To find which of 16 films that contain selenium reached an electron affinity of 3.195 eV, within 0.080 eV, candidates were calculated singly with WC in SIESTA 5.4.2.

Below are the candidates together with their band gap, as found in earlier calculations.

```
candidate          crystal structure                     film  band gap (eV)
CdSe(10-10)                        –  11 Å, Se at the surface          1.245
Sr2PbSe3(001)                      –   9 Å, Sr at the surface          1.291
SnPbSeS(11-20)                   R3m                   10.5 Å          0.416
Mg2Zn2SeS3(11-20)               P3m1                    7.9 Å          2.860
Ba2PbSe3(001)                      –   9 Å, Ba at the surface          1.303
Cd3TeSe2(10-10)                    –  11 Å, Te at the surface          0.798
ZnCu2GeSe2S2(110)             Pmn2_1                   10.0 Å          1.069
PbSe(001)                          –   9 Å, Pb at the surface          0.789
ZnCdTeSe(11-20)                  R3m                    4.4 Å          2.332
La3B3Se2O7(010)                    –   8 Å, Se at the surface          1.644
TlCuSe2(110)                   I-42d                    6.2 Å          0.322
GaCuSe2(110)                   I-42d                    7.9 Å          1.235
Cd3Se2S(10-10)                     –   11 Å, S at the surface          1.385
Ga2Se3(0001)                    R-3c                    8.8 Å          0.493
Sn2Sb2Se5(010)                    Cm                    5.9 Å          1.051
HfTiSeO3(001)                      –   7 Å, Se at the surface          1.281
```

Earlier results for films that contain selenium showed that those with a larger band gap mostly had a smaller electron affinity, and this guided the choice.

First came CdSe(10-10), and its electron affinity turned out to be 4.503 eV. Too high, and the search moved to a larger band gap, choosing ZnCdTeSe(11-20) (2.332 eV), which gave 3.229 eV. This was the crystal in question, since its value lay within the tolerance of the target.